A search over the thickness of a film with (110) faces for a desired minimum direct gap in AlAs (zinc blende)

The question considered here is which thickness of a film with (110) faces brings the minimum direct gap of AlAs (zinc blende) to 2.86 eV, to within 0.03 eV. It is answered by calculations in GPAW 26.7.0 with HSE06@PBE. The crystal structures used in these calculations had previously been relaxed with PBE. Runs were possible at 4.1, 8.1, 12.2 and 16.2 Å only, and the discussion below is confined to these settings.

The first calculation, at 16.2 Å, gives 2.25 eV.

An extreme setting was chosen for the first run, and the result falls short of the target. Consequently the search is confined to one side of the range. The next run, at 8.1 Å, returns 2.34 eV.

The previous step brought the value closer to the target without reaching it. Continuing in the same direction, a run at 4.1 Å yields 2.84 eV.

The deviation from the target is within the tolerance. The search is accordingly complete after three runs.